We sought, among 8 films that contain zinc, a crystal with an ionisation energy of 4.92 eV, within 0.05 eV. The ionisation energy was calculated for one candidate at a time with PBE+D4 in CP2K. The atomic positions and cell parameters used were those obtained from a previous PBEsol relaxation.

Each candidate's band gap is already known from earlier calculations, and the values are tabulated as follows.

| candidate | crystal structure | film | band gap (eV) |
|---|---|---|---|
| Zn3SeS2(100) | Imm2 | 5.8 Å | 2.27 |
| ZnTe(10-10) | P6_3mc | 12.4 Å | 0.46 |
| CdZnS2(11-20) | P3m1 | 3.9 Å | 2.76 |
| ZnS(10-10) | P6_3mc | 4.4 Å | 0.77 |
| ZnO(10-10) | wurtzite | 8.4 Å | 1.08 |
| ZnCdTe2(110) | I-42d | 8.9 Å | 1.72 |
| MgZnSe2(11-20) | P3m1 | 6.1 Å | 2.51 |
| Zn2SeS(11-20) | P3m1 | 7.8 Å | 2.48 |

The choice of the next candidate draws on earlier results for films that contain zinc, in which a larger band gap was mostly accompanied by a higher ionisation energy. The calculation for CdZnS2(11-20), the first candidate, gives 6.28 eV. Since the result is too high, a candidate with a smaller band gap was selected, namely ZnO(10-10) (1.08 eV), which gives 5.85 eV. As the result exceeds the target, we turned to ZnTe(10-10), whose band gap is smaller (0.46 eV). The calculated value is 4.28 eV. A straight line through the last two results puts the target at a band gap of about 0.71 eV. Of the remaining candidates, ZnS(10-10) comes closest (0.77 eV), and it gives 4.87 eV. This crystal meets the requirement, and no further candidates were examined.